# Screening of crystals that contain aluminium for a prescribed band gap

Which of 15 crystals that contain aluminium has a band gap of 1.618 eV, within 0.100 eV? Candidates are calculated one after another with G0W0@PBE in VASP 6.6.1. Relaxation of the crystal structures had been carried out with PBEsol in advance.

The candidates are listed with their known mean atomic mass.

```
candidate    structure  mean atomic mass (u)
AlAgS2            P3m1                    50
GaAlN2          Pmc2_1                    31
Ga3AlAs4          Amm2                    67
YAlO3             P3m1                    33
Al4SbAs3         P-43m                    57
AlGa5As2P4          Cm                    54
YAlInN3           P2_1                    45
LiAlTe2            R3m                    72
Al3Ga2As3P2       Imm2                    51
YAl2InN4          P2/m                    39
AlHO2           Pmn2_1                    15
AlInO3            Imma                    38
Al3In3As2P4         Cm                    58
AlGaAg2O4        P-3m1                    47
AlGa3As3P          R3m                    61
```

In choosing among the candidates, use is made of the observation that, for crystals that contain aluminium, a higher mean atomic mass mostly goes with a smaller band gap.

The search starts with Ga3AlAs4, for which 1.410 eV is obtained. Since the value is too low, AlGa3As3P is calculated next for its lower mean atomic mass of 61 u. The result is 1.702 eV. This crystal is therefore the one that was sought, and the search ends.